Screening crystals that contain germanium by density

Which of 15 crystals that contain germanium has a density of 7.55 g/cm³, within 0.20 g/cm³? You calculate the density for one candidate at a time with r2SCAN in GPAW. You start from the known mean atomic masses of the candidates, listed below.

\begin{tabular}{lr}
\hline
candidate & mean atomic mass (u) \\
\hline
LaPd2Ge2 (I4/mmm) & 99.4 \\
Ni3Pd3Si2Ge (P-6) & 69.3 \\
GaGe (zinc blende) & 71.2 \\
Ti2AlSi2Ge (C2) & 41.9 \\
CoPd3Si2Ge2 (Pm) & 72.5 \\
LiInGe (half-Heusler) & 64.8 \\
Ge5Sn (Cm) & 80.3 \\
Mo3Ge2PbC2 (Cmm2) & 83.0 \\
Nb2GeAs (P6\_3/mmc) & 83.3 \\
SiGe2 (Pm) & 57.8 \\
TiGe2O6 (C2/c) & 32.1 \\
Si4GeSn (P3m1) & 50.6 \\
TiNiGe (half-Heusler) & 59.7 \\
PtGe2 (P6/mmm) & 113.4 \\
SiGe3N4O2 (P1) & 33.4 \\
\hline
\end{tabular}

We pick candidates with a simple rule that holds for crystals that contain germanium: a higher mean atomic mass usually comes with a higher density. For Si4GeSn, the first candidate, you obtain 3.68 g/cm³. That is too low, so the next candidate has a higher mean atomic mass: Nb2GeAs, with 83.3 u. It gives 7.66 g/cm³. The value is close enough to 7.55 g/cm³, so this crystal is the answer.